For HfMoO5 (Pm), we look for the biaxial strain in the (001) plane that brings the minimum direct gap to 0.71 eV, within 0.01 eV. Each run uses PBEsol in GPAW. The settings we can actually compute are -1.5, -0.75, 0, +0.75 and +1.5 %, and that is the full list.

We start at -0.75 % and get 0.90 eV. We need a lower value but can't tell the direction from one run, so we check 0 %. It gives 0.80 eV.

If we draw a straight line through the last two points, it reaches the target near +0.68 %. We run the closest available setting, +0.75 %, and get 0.74 eV. The value moves toward the target without reaching it. We step further to +1.5 % and get 0.71 eV. That is within the tolerance, so we stop here after four runs.